The Fermi velocity as a search criterion across crystals that contain molybdenum

Target: a Fermi velocity of 4.51 ×10⁵ m/s, within 0.10 ×10⁵ m/s. Candidates: 10 crystals that contain molybdenum. Method: LDA in Elk, one candidate per run. All geometries had been optimized with PBEsol before this work.

The mean atomic mass is known for every candidate. It is listed below.

```
candidate   structure  mean atomic mass (u)
RuMo          WC type                  98.5
VMoN2           P-6m2                  43.7
TiNbMo2          P2/m                  83.2
CrMoN2          P-3m1                  44.0
TaNbMo2          P2/m                 116.4
AgMo           P4/mmm                 101.9
W2Mo           I4/mmm                 154.5
NiMo3      Cu3Au type                  86.6
HfMoCN           P3m1                  75.1
NbMoN2           Pmm2                  54.2
```

In earlier results for crystals that contain molybdenum, a higher Fermi velocity mostly comes with a higher mean atomic mass. Candidates are chosen with this in mind. First, VMoN2: the Fermi velocity is 3.80 ×10⁵ m/s. Below the target, the search moves to a higher mean atomic mass and takes NbMoN2 (54.2 u). This gives 4.56 ×10⁵ m/s. It meets the target within the tolerance. The search ends after two runs.